Target: a volume per atom of 33.1 Å³, within 0.8 Å³. The candidates are 11 crystals of space group I-43d. Their volume per atom is calculated one by one with PBEsol in VASP. The table below gives the known mean atomic mass of each candidate.

| candidate | mean atomic mass (u) |
|---|---|
| Ga | 69.7 |
| Ge3N4 | 39.1 |
| La4Pb3 | 168.2 |
| Si3Bi4O12 | 58.5 |
| Ge3Sb4 | 100.7 |
| La4Sb3 | 131.6 |
| La4Bi3 | 168.9 |
| Ge3As4 | 73.9 |
| Lu2C3 | 77.2 |
| Ge3P4 | 48.8 |
| La3Pt3Sb4 | 148.9 |

Earlier results for crystals of space group I-43d show a trend. Those with a higher mean atomic mass mostly have a larger volume per atom. This guides the choice. The rule applies only to crystals of space group I-43d. The search starts with La4Sb3. The result is 31.3 Å³. That is too low. The next candidate has a higher mean atomic mass. It is La3Pt3Sb4, with a mean atomic mass of 148.9 u. It gives 24.4 Å³. The value for La3Pt3Sb4 lies further off than before. Other things besides the mean atomic mass matter. The search proceeds. To raise the result, we select La4Bi3, with a higher mean atomic mass of 168.9 u. Its value is 32.9 Å³. This is the crystal sought. The search is complete.